Mean nearest-neighbour distance of In2O3 (Pbcn) as a function of share of In replaced by Y

Search over share of In replaced by Y for In2O3 (Pbcn). Target mean nearest-neighbour distance: 2.1780 Å ± 0.0040 Å. Method MACE-MPA-0, program MACE 0.3.16. Only 0, 25, 62.5, 75 and 100 % are open for calculation.

First run at 100 % gives 2.2494 Å. Run one sat at the edge of the available settings and came out too high. With one side left to search, 75 % is next. Result: 2.2232 Å.

Drawing a line through the last two results gives about 32 %. At 25 % the result is 2.1794 Å. The target is met within tolerance after three runs. No further runs.